Runs with PBEsol in VASP are used to locate the pressure at which the volume per atom of NiRu3 (Pmmm) equals 12.40 Å³, within 0.01 Å³. Available settings for the runs: 0, 2.5, 5 and 7.5 GPa. No other values can be run.

Initial setting 0 GPa. Result: 12.68 Å³. So far the value is too high. The next run uses 5 GPa, chosen because pressure lowers the volume per atom. It gives 12.49 Å³. From a linear estimate through the last two points, the target lies at about 7.4 GPa. The nearest setting available is 7.5 GPa, which gives 12.40 Å³. The target was 12.40 Å³, and this result is within tolerance. Done.